Choosing the pressure that gives Nb3VN4 (R-3m) a wanted volume per atom

We look for the pressure at which Nb3VN4 (R-3m) has a volume per atom of 10.162 Å³. A deviation of up to 0.020 Å³ is accepted. The calculations use PET-OMat-S in UPET. The available settings are limited to 0, 5, 10 and 15 GPa.

The search starts at 0 GPa. The result is 10.490 Å³. The current value is too high. From physics, pressure lowers the volume per atom. The search therefore moves to 5 GPa. This run gives 10.311 Å³.

By a linear estimate, the target lies at about 9.2 GPa. We take the nearest available setting, 10 GPa. The result is 10.150 Å³. That meets the target of 10.162 Å³. No further runs are needed.